Mean nearest-neighbour distance across crystals of space group P3m1 that contain carbon: looking for a match to the target

Which of 13 crystals of space group P3m1 that contain carbon has a mean nearest-neighbour distance of 2.1762 Å, within 0.0200 Å? The mean nearest-neighbour distance was calculated with PBE in CP2K 2026.2, one candidate at a time.

For each candidate the mean atomic mass is already known. It is listed here.

| candidate | mean atomic mass (u) |
|---|---|
| HfNbCN | 74.4 |
| Si3Sn4C | 71.4 |
| TaVCN | 64.5 |
| NbSi3C4 | 28.2 |
| ZrTaCN | 74.5 |
| Si3Pb4C | 115.6 |
| Si4GeC | 32.8 |
| Si7Sn3C2 | 48.1 |
| Si3Ge4C | 48.3 |
| HfTaWC3 | 96.6 |
| Si5SnC6 | 27.6 |
| Si7GeSnC7 | 29.5 |
| Ta2WCN2 | 97.6 |

Among crystals of space group P3m1 that contain carbon, a higher mean atomic mass has mostly gone with a larger mean nearest-neighbour distance in earlier results, and the search uses this.

First in line is Si7Sn3C2. Its mean nearest-neighbour distance is 2.2712 Å. Above the target, so the search turns to a lower mean atomic mass. For Si4GeC, with a mean atomic mass of 32.8 u, the result is 2.1875 Å. That settles it. This crystal is the one looked for, after two runs in total.